Using PBEsol in Quantum ESPRESSO 7.5, we search for the thickness of a film with (010) faces that gives FeCoNi (Imm2) a net spin moment per atom of 1.815 μB, within 0.005 μB. The choice is limited to 3.5, 5.3, 7 and 8.8 Å, because runs were possible only at these settings.

The search begins at 7 Å, and the result there is 1.737 μB.

The value is too low. Since a single run does not show the direction, a second run follows at 8.8 Å, giving 1.719 μB.

This moved away from the target, so we go to the other side, to 3.5 Å, which gives 1.817 μB.

The result lies close enough to 1.815 μB to count as a match, and the search stopped here.